At which biaxial strain in the (001) plane does SrS (rock salt) reach a minimum direct gap of 2.913 eV, within 0.006 eV? I worked this out with PBE calculations in Elk 10.4.9. All structures had been relaxed beforehand with PBEsol. Keep in mind that the calculations can only be done at -1.5, -0.75, 0, +0.75 and +1.5 %.

Starting at 0 %, the calculation gave 2.895 eV.

Since the value was too low and a single run gives no direction, I tried +1.5 % next and got 2.925 eV.

The last two runs, joined by a straight line, point to roughly +0.90 %. I used +0.75 %, the closest available, and it gave 2.910 eV.

With that, the target of 2.913 eV is met within the tolerance, and the search is done.

In case it helps, the table below has each of these runs, in the order they were made.

```
strain (%)	minimum direct gap (eV)
0	2.895
1.5	2.925
0.75	2.910
```